The question is at which biaxial strain in the (11-20) plane the strain normal to the plane of CaZn2P2 (P-3m1) reaches -0.7 %, within 0.1 %. Calculations with PET-OMAD-S+D3(BJ) in UPET answer it. Calculations are available only at -1.5, -0.75, +0.75 and +1.5 %, so the answer must be chosen from these settings.

A first calculation at -0.75 % yields 0.4 %. Because a crystal that is stretched in a plane usually gets thinner across it, a value that is too high calls for a move to +0.75 %. That setting gives -0.4 %.

A linear estimate from the last two results puts the target at about +1.31 %, so the run is made at +1.5 %, the closest setting available, and gives -0.8 %. With this result inside the tolerance, the search stops.